For MnZn3 (P4/mmm), the biaxial strain in the (001) plane required for a maximum atomic spin moment of 2.98 μB within 0.01 μB is located by successive LDA runs in CP2K. Calculations are available only at the following settings: -0.8, 0, +0.8 and +1.6 %.

An initial run at 0 % gives 2.89 μB.

Since the value is too low and its dependence on the setting is unknown, a second point at +0.8 % is calculated: 2.94 μB.

The linear estimate is +1.44 %. The nearest setting, +1.6 %, is calculated next and gives 2.98 μB.

As this is within tolerance of the target value, no further runs are needed.